Runs with vdW-DF-cx in SIESTA are to find the biaxial strain in the (100) plane at which the strain normal to the plane of TiTa4WC6 (C2/m) is 1.82 %, within 0.20 %. Only -2.4, -1.2, +1.2 and +2.4 % are available as settings.

At -1.2 % the result is 0.93 %.
A crystal that is stretched in a plane usually gets thinner across it. With the value too low, this points to -2.4 %, which gives 1.86 %.
This lies within tolerance. No further runs are needed.
By interpolation between runs, 1.82 % itself lies at about -2.35 %.